## Tuning CdTe (zinc blende) to a chosen band gap by varying the share of Cd replaced by Be

We want to find the share of Cd replaced by Be that brings the band gap of CdTe (zinc blende) to 1.72 eV, give or take 0.01 eV, using LDA in Quantum ESPRESSO 7.5. Runs can be done at 0, 25, 75 and 100 %, but not at any setting in between or beyond.

The search begins at 25 %, with a result of 1.25 eV. The value is below the target, but one run alone cannot tell us which way to move. A second run at 100 % gives 1.74 eV.

Since the results at 25 % and 100 % bracket the target, we try 75 %, which lies between them, and get 1.71 eV. This result is close enough, so no further runs are needed.

The following table gathers the runs above, listed in the sequence in which they were performed.

```
share replaced (%)  band gap (eV)
25                           1.25
100                          1.74
75                           1.71
```